The question is which of 11 crystals that contain zinc has a minimum optical phonon frequency of 65.0 cm⁻¹, within 2.0 cm⁻¹. The minimum optical phonon frequency is calculated one candidate at a time with HSE06 in VASP 6.6.1.

The table below lists the mean atomic mass of each candidate, which is already known.

```
candidate  structure  mean atomic mass (u)
CsZnP          P-6m2                  76.4
ZnGeN2          R-3m                  41.5
ZnSnP2         I-42d                  61.5
HfZnN2          R-3m                  68.0
ZnO         wurtzite                  40.7
MgZnS2         P-4m2                  38.5
ZnSiN2          R-3m                  30.4
ZnTe        wurtzite                  96.5
CsZnSb         P-6m2                 106.7
CsZnAs         P-6m2                  91.1
ZnTe          P6_422                  96.5
```

Within crystals that contain zinc, the mean atomic masses and minimum optical phonon frequencies from earlier results mostly move in opposite directions. A higher mean atomic mass thus points to a lower minimum optical phonon frequency. This guides which candidate is tried next.

Candidate one is ZnTe (wurtzite). Its calculated minimum optical phonon frequency is 43.8 cm⁻¹. This is too low. A crystal with a lower mean atomic mass is next: HfZnN2, with 68.0 u. It gives 67.3 cm⁻¹. A straight line through the last two results puts the target at a mean atomic mass of about 70.8 u. Of the crystals left, CsZnP comes nearest with 76.4 u, and it gives 65.4 cm⁻¹. This matches the target of 65.0 cm⁻¹ within the tolerance. It is the crystal that was sought.